### Finding the strain along [1-100] under uniaxial stress that gives TiVCN (R3m) a chosen density

Here the strain along [1-100] under uniaxial stress serves as the setting to be tuned. The goal is a density of 5.674 g/cm³ for TiVCN (R3m), within 0.006 g/cm³, as calculated with PBEsol in VASP. Runs could be carried out at -2, -1, 0, +1 and +2 % and at no other setting.

The search begins at −1 %, which gives 5.739 g/cm³. The value obtained so far was too high. It is known that stretching a crystal usually lowers its density. The next run therefore used 0 %, on the side this points to. It gave 5.709 g/cm³.

A straight line through the last two runs reaches the target at about +1.2 %. The nearest available setting is +1 %, which gives 5.677 g/cm³. With this result, the target of 5.674 g/cm³ is met within the tolerance. The search is complete.

All runs are collected in the following table. They appear in the order in which they were carried out.

| strain (%) | density (g/cm³) |
|---|---|
| −1 | 5.739 |
| 0 | 5.709 |
| 1 | 5.677 |